This part of the work searches over strain along [001] under uniaxial stress for ScAl2GaN4 (P4mm) until its elastic constant C11 matches 496 GPa to within 1 GPa, using PBEsol calculations in Quantum ESPRESSO. The available settings are -1, 0, +1 and +2 %, and nothing in between can be run.

We started at -1 % and got 477 GPa. A value that is too low from the very end of the range narrows things down to one side. Our next run therefore used 0 %, and it returned 487 GPa. The linear estimate from the two most recent runs is about +0.9 %, so we went to the nearest available setting, +1 %. That gives 496 GPa. That is within the tolerance, so the search ends here after three runs.